The aim was to find, among 11 crystals that contain germanium, a crystal whose minimum direct gap equals 1.569 eV to within 0.070 eV. Each candidate was calculated in turn using LDA in GPAW.

Earlier calculations provide the formation energy of each candidate. These are collected in the following table.

```json
[
  {"candidate": "HfNiGe (half-Heusler)", "formation energy (eV/atom)": -0.8384},
  {"candidate": "TaInGe2O6 (Fm-3m)", "formation energy (eV/atom)": -1.7189},
  {"candidate": "HfGeO4 (I-4m2)", "formation energy (eV/atom)": -2.8264},
  {"candidate": "GeSnTe2 (R3m)", "formation energy (eV/atom)": -0.1771},
  {"candidate": "ZrGeO4 (Cmmm)", "formation energy (eV/atom)": -2.8390},
  {"candidate": "LaTiAlGeO6 (F-43m)", "formation energy (eV/atom)": -3.0171},
  {"candidate": "K2WGeF12 (Cmmm)", "formation energy (eV/atom)": -2.8866},
  {"candidate": "SiGeP2 (P3m1)", "formation energy (eV/atom)": -0.0370},
  {"candidate": "Zn4Si3GeAs8 (P-4)", "formation energy (eV/atom)": -0.1652},
  {"candidate": "CaGaGeH (P3m1)", "formation energy (eV/atom)": -0.5330},
  {"candidate": "Hf2SiGeO8 (C2/m)", "formation energy (eV/atom)": -3.0693}
]
```

In previous work on crystals that contain germanium, crystals with a higher formation energy were found for the most part to have a smaller minimum direct gap. This observation informed the order in which candidates were examined.

The search started with SiGeP2, yielding 1.014 eV. With the result below the target, the search moved to HfNiGe, whose formation energy is lower at -0.8384 eV/atom, and obtained 1.178 eV. A straight line through the last two results places the target at a formation energy of about -2.7491 eV/atom. Of the remaining candidates, HfGeO4 (-2.8264 eV/atom) comes closest, and it gave 3.499 eV. With the result above the target, the search moved to TaInGe2O6, whose formation energy is higher at -1.7189 eV/atom, and obtained 1.623 eV. As the value lies within the tolerance, this is the crystal sought, found after four runs.